### Finding the pressure that gives KTaS3 (R3m) a chosen band gap

Let's find the pressure at which the band gap of KTaS3 (R3m) hits 0.50 eV, within 0.03 eV. We use Quantum ESPRESSO with TPSS for each run. We took the structures as relaxed with r2SCAN and did not relax them again. The list of possible settings is short: 0, 2, 4, 6 and 8 GPa. Nothing outside that list can be run.

Starting at 0 GPa, we get 0.68 eV. Since the first run sat at one end of the range and its value was already too high, there is only one direction left to go. So we move to 4 GPa, which gives 0.35 eV. From the last two runs, a linear estimate says about 2.2 GPa. We go to 2 GPa, as close as we can get, and the result is 0.50 eV. That is within the tolerance, and the search stops after three runs.